Our aim is a minimum direct gap of 0.196 eV for GaAlSb2 (P-4m2), within 0.020 eV, by choosing the biaxial strain in the (001) plane. We find the right setting through PBEsol calculations done with Quantum ESPRESSO. For this question, results are available only for -1.2, 0, +1.2 and +2.4 %.

A first run at 0 % gives a value of 0.514 eV. This is too high, and a single run does not tell us which way to go, so we make a second run at +1.2 %. It gives 0.349 eV. Fitting a straight line to the last two points, we expect the target at roughly +2.3 %. The closest available choice, +2.4 %, yields 0.191 eV. This is within the tolerance, so the search ends here.